For Pb2SeS (single layer), we looked for the biaxial strain in its plane at which the band gap was 1.285 eV, give or take 0.005 eV. We ran PBEsol in VASP at one setting after another. We could only run calculations at 0, +0.5, +1 and +2 %, so we limited the search to these settings.

As a starting point we chose 0 %. The result was 1.259 eV. We had started at one end of the range, and the result there was already too low. Because no setting lay further out on that side, the search could only continue in the other direction. The next run used +1 % and returned 1.312 eV. We drew a straight line through the last two results. It crossed the target at about +0.49 %, so we ran the nearest available setting, +0.5 %, and got 1.285 eV. This was within the tolerance, so the search stopped here.